The task: among 9 crystals of space group P3m1 that contain phosphorus, find one with a maximum zone-centre phonon frequency without LO shift of 285.2 cm⁻¹, give or take 20.0 cm⁻¹. Each candidate is calculated separately with PET-OMat-S, using UPET.

The table below lists the bulk modulus of each candidate, known from earlier calculations.

```
candidate,bulk modulus (GPa)
Mg4SiSn3P8,51.3
In2AsP,51.8
Al3GaIn2P6,71.8
GaBP2,102.0
AlGa5As2P4,63.0
GaIn2Sb2P,43.8
GaBPN,148.4
InBPN,121.8
MnCrBiP,62.9
```

For crystals of space group P3m1 that contain phosphorus, earlier results show the bulk modulus and the maximum zone-centre phonon frequency without LO shift mostly rising together, so a higher bulk modulus suggests a higher maximum zone-centre phonon frequency without LO shift. That guides our choice. Starting with Al3GaIn2P6, we get 446.9 cm⁻¹. Too high a result points to a lower bulk modulus, and Mg4SiSn3P8, at 51.3 GPa, is calculated next, yielding 488.4 cm⁻¹. So Mg4SiSn3P8 did not behave as the rule of thumb predicts. The bulk modulus does not tell the whole story, but we continue the search. Since the result exceeds the target, the next candidate has a lower bulk modulus. This is GaIn2Sb2P (43.8 GPa), which gives 287.5 cm⁻¹. That matches the target of 285.2 cm⁻¹, so the search ends with this crystal.